## Screening crystals that contain selenium by minimum direct gap

Among 12 crystals that contain selenium, we look for a minimum direct gap of 1.116 eV within 0.050 eV, computing each candidate with HSE06 in VASP. We take the crystal structures as relaxed with PBE and do not relax them again.

We start from the mean atomic mass, which is known for all candidates:

| candidate | mean atomic mass (u) |
|---|---|
| MgSe (wurtzite) | 51.64 |
| HfTiSe4 (Pc) | 90.37 |
| Rb5CuSe3 (P-62m) | 80.87 |
| MgCdSe2 (P3m1) | 73.66 |
| Sc2BeP2Se (P-6m2) | 39.97 |
| Cd3SeS2 (P3m1) | 80.05 |
| Y2MgSe4 (spinel) | 74.00 |
| Y2ZnSe4 (spinel) | 79.87 |
| Pb3TeSeS (P3m1) | 143.37 |
| Cd3HgSeS3 (P3m1) | 89.12 |
| ZnCdHgSe3 (P3m1) | 102.55 |
| BeCd3Se2S2 (P3m1) | 71.04 |

Among crystals that contain selenium, a higher mean atomic mass has mostly gone together with a smaller minimum direct gap in earlier results, and the search makes use of this.

We start with MgSe. The calculation gives 3.536 eV.

Too high. Next comes ZnCdHgSe3, with a higher mean atomic mass of 102.55 u. We obtain 0.790 eV.

A linear estimate from the last two results places the target near a mean atomic mass of 96.51 u. We take HfTiSe4, the closest remaining candidate at 90.37 u, and obtain 1.096 eV.

The value meets the target of 1.116 eV within the tolerance, so this crystal is the one we want.